Find the strain along [100] under uniaxial stress for which the band gap of Ba2TiSnO6 (P4/mmm) is 2.226 eV, to within 0.010 eV. The band gap comes from LDA calculations in GPAW 26.7.0. All structures were first relaxed with PBEsol. The calculations here then started from them. The available settings are 0, +1, +2 and +3 %. There are no runs at any other setting.

At 0 %, the result is 2.366 eV. We started at one end of the settings and landed too high. So the search continues on the only side left, with +2 %, giving 2.225 eV. This lies within the tolerance of the target, and the search is done. Interpolated between the runs, the setting for exactly 2.226 eV is about +1.99 %.